Target: a mean nearest-neighbour distance of 2.2431 Å ± 0.0200 Å, sought among 11 crystals of space group R3m. Each candidate is a separate SevenNet-l3i5 calculation in SevenNet. The candidates and their previously known mean atomic mass are listed here.

| candidate | mean atomic mass (u) |
|---|---|
| GaInSbAs | 95 |
| RuWN | 100 |
| HfVSiC | 67 |
| In2PN | 69 |
| CaZnO2 | 34 |
| GaInCd3O6 | 56 |
| Zn2AlInP2S2 | 50 |
| HgZnTe2 | 130 |
| Cs2SnI3Br3 | 112 |
| HfTi3MoN5 | 49 |
| CoCuSi2As2 | 55 |

The choice was guided by earlier results for crystals of space group R3m: where the mean atomic mass is higher, the mean nearest-neighbour distance is mostly larger as well.

The first candidate is GaInCd3O6, with a mean nearest-neighbour distance of 2.1718 Å.

As the result falls short of the target, the next candidate has a higher mean atomic mass. HfVSiC (67 u) yields 2.2436 Å.

That matches 2.2431 Å closely enough, so the search stops after two runs.